Pressure as a handle on the lattice parameter a of Sc2TiBiO6 (R32)

In this exercise, the pressure is varied until the lattice parameter a of Sc2TiBiO6 (R32) lies within 0.002 Å of 5.563 Å. The lattice parameter a is calculated with PBE in Quantum ESPRESSO 7.5. You may choose from 0, 2, 4 and 6 GPa, and no other settings are possible.

We start at 0 GPa and obtain 5.609 Å.

So far the result is too high, and it is known that pressure usually shortens the lattice parameters. The search therefore continues with 4 GPa and obtains 5.577 Å.

Drawing a straight line through the last two results gives an estimate of about 5.8 GPa. We run at 6 GPa, the nearest available setting, and get 5.563 Å.

This result lies within the tolerance, and the search ends here.